I look among 12 crystals of space group P-3m1 that contain sulfur for one with a band gap of 1.844 eV, within 0.030 eV. Each candidate is calculated separately with HSE06@PBE in GPAW. The crystal structures come from an earlier relaxation with PBE+D3(BJ).

I list the known mean atomic mass for each candidate here.

<table>
<tr><th>candidate</th><th>mean atomic mass (u)</th></tr>
<tr><td>W2SeS3</td><td>90.5</td></tr>
<tr><td>ZrHf2S6</td><td>71.2</td></tr>
<tr><td>In2S3</td><td>65.2</td></tr>
<tr><td>HfSn2S6</td><td>67.6</td></tr>
<tr><td>PtSn2S6</td><td>69.4</td></tr>
<tr><td>ZrSn2S6</td><td>57.9</td></tr>
<tr><td>Sb2S3</td><td>67.9</td></tr>
<tr><td>ZrSn4S10</td><td>59.1</td></tr>
<tr><td>Al2S3</td><td>30.0</td></tr>
<tr><td>Al2SeS</td><td>41.2</td></tr>
<tr><td>Ga2SeS</td><td>62.6</td></tr>
<tr><td>HfSn4S10</td><td>64.9</td></tr>
</table>

Among crystals of space group P-3m1 that contain sulfur, earlier results show that a higher mean atomic mass mostly comes with a smaller band gap. So I use the mean atomic mass to decide which candidate to try. I start with Al2S3. The calculation gives 1.916 eV. I need a lower value, so I go to a crystal with a higher mean atomic mass. For Al2SeS, with 41.2 u, I get 1.960 eV. This does not follow the rule of thumb: the result for Al2SeS is further from the target. So mean atomic mass is not everything, and the search goes on. Since the value is too high, I move to ZrSn2S6, whose mean atomic mass is higher at 57.9 u. The result is 1.858 eV. This is the crystal I was looking for, so the search ends after three runs.